## Target minimum optical phonon frequency of Y2InN3 (P-3m1): scan in pressure

This section finds the pressure giving Y2InN3 (P-3m1) a minimum optical phonon frequency of 105 cm⁻¹, within 1 cm⁻¹, using r2SCAN calculations in the unnamed plane-wave code. No runs are provided outside the set 0, 5, 10 and 15 GPa.

A first calculation at 0 GPa gives 96 cm⁻¹.

The search started at an end of the setting range. That run gave a value below the target, so the remaining candidates all lie on one side of it. 5 GPa is next and gives 105 cm⁻¹. This value meets the target within the tolerance, and the search is finished after two runs.